### Searching crystals of the CsCl type for a target elastic constant C11

Below, 11 crystals of the CsCl type are examined one at a time until one has an elastic constant C11 within 10.0 GPa of 329.5 GPa. Each elastic constant C11 is calculated with LDA in Quantum ESPRESSO. The table below lists the volume per atom of each candidate, taken from earlier calculations.

| candidate | volume per atom (Å³) |
|---|---|
| CaTl | 26.4 |
| MgAu | 16.6 |
| LaCd | 27.8 |
| YHg | 23.8 |
| CsCl | 31.2 |
| AlRh | 12.8 |
| TiMo | 14.9 |
| ScPt | 16.8 |
| LaTl | 29.1 |
| TiRe | 14.3 |
| ScAg | 18.5 |

In earlier results for crystals of the CsCl type, the elastic constant C11 was mostly lower when the volume per atom was larger. The next candidate is chosen with this in mind.

First we calculate YHg, which gives 100.3 GPa.

Too low. Moving to a smaller volume per atom, the search takes AlRh, at 12.8 Å³, which returns 332.8 GPa.

This crystal meets the target of 329.5 GPa, and the search stops after two runs.